For PbTe (rock salt), the share of Pb replaced by Hg is changed until the lattice parameter a comes to 6.436 Å, within 0.020 Å. Method: PBEsol. Program: VASP. Runs are available only at 0, 25, 50, 75 and 100 %.

At 50 %, the first run gives 6.243 Å. That is too low. One run does not show which way to go. A second run is made at 75 %. It gives 6.126 Å. By a straight line through the last two results, the target lies near 9 %. So the next run is at 0 %. It gives 6.444 Å. This is within the tolerance. The search ends.

The table below gives every run described above, in order.

| share replaced (%) | a (Å) |
|---|---|
| 50 | 6.243 |
| 75 | 6.126 |
| 0 | 6.444 |